Which biaxial strain in the (001) plane gives CsBr2F (P4/mmm) the right density

Here we're looking for the biaxial strain in the (001) plane that gives CsBr2F (P4/mmm) a density of 3.74 g/cm³, within 0.01 g/cm³. The calculations are done with r2SCAN in VASP 6.6.1. Keep in mind that the choices are 0, +1, +2 and +3 %. We can't do a run at any other setting.

We start at 0 % and get 3.87 g/cm³. The value so far is too high, and we know that stretching a crystal usually lowers its density. That points us to +1 %, which gives 3.80 g/cm³. If you draw a straight line through the last two points, it reaches the target near +1.9 %. So we go to +2 %, the closest available, and get 3.74 g/cm³. That's within the tolerance of the target, so we can stop here.